# The biaxial strain in the (100) plane at which Al2Ni (C2/m) reaches the target volume per atom

The aim is to find the biaxial strain in the (100) plane at which Al2Ni (C2/m) has a volume per atom of 13.232 Å³, to within 0.030 Å³. Each run uses PBEsol in GPAW. Results can be obtained at -1.5, -0.75, 0, +0.75 and +1.5 %, but not at intermediate settings.

A first calculation at 0 % yields 13.356 Å³. The current result is too high, and stretching a crystal usually gives it more volume. This points to -1.5 % as the next setting. The run there gives 13.124 Å³. By a linear estimate from the two most recent runs, the target lies at about -0.80 %. At -0.75 %, the nearest available setting, the result is 13.232 Å³. With the target at 13.232 Å³, the result falls within the tolerance. The search therefore stops.

Below, the same runs appear in tabular form, earliest first.

```
strain (%)	volume per atom (Å³)
0	13.356
-1.5	13.124
-0.75	13.232
```